Search among crystals that contain selenium for a target formation energy

This search runs through 14 crystals that contain selenium one at a time, calculating the formation energy with PBEsol in Quantum ESPRESSO, until one gives −0.9948 eV/atom within 0.0500 eV/atom. For each candidate, the mean atomic mass is known in advance. The table lists it.

| candidate | mean atomic mass (u) |
|---|---|
| PtGe3TeSe3 (P4/mmm) | 97 |
| Mg2Hg6Te6SeS (R3m) | 133 |
| Zr2SeC (R-3m) | 68 |
| Ca3GeSe4 (Pm-3m) | 64 |
| MgZnPbSe3 (P3m1) | 89 |
| AlHgSbSe (R3m) | 107 |
| Zn4TeSeS2 (P3m1) | 67 |
| Ga2Tl2Te3Se (Cmcm) | 126 |
| Mg4Cd4Te7Se (P3m1) | 95 |
| MgCd3Se2S2 (Cmm2) | 73 |
| MgZn4Se2S3 (R3m) | 54 |
| LiSe2C (P2_1/c) | 44 |
| ZnSeO3 (Pnma) | 38 |
| Mg5Se2S3 (R3m) | 38 |

For crystals that contain selenium, earlier results link a higher mean atomic mass to a higher formation energy in most cases. Candidates are chosen with this in mind.

1. For Mg4Cd4Te7Se, the first candidate, the formation energy is −0.6160 eV/atom.
2. This is too high, so the next candidate has a lower mean atomic mass: Zr2SeC, with 68 u. It gives −1.2451 eV/atom.
3. Linear estimate from the last two results: a mean atomic mass of about 79 u. The closest remaining candidate is MgCd3Se2S2, at 73 u. Result: −0.7659 eV/atom.

The search ended without a match. From the results so far and the search rule, the wanted crystal should have a mean atomic mass between 68 u and 73 u. No untried candidate lies in that range. Closest result: MgCd3Se2S2, with −0.7659 eV/atom.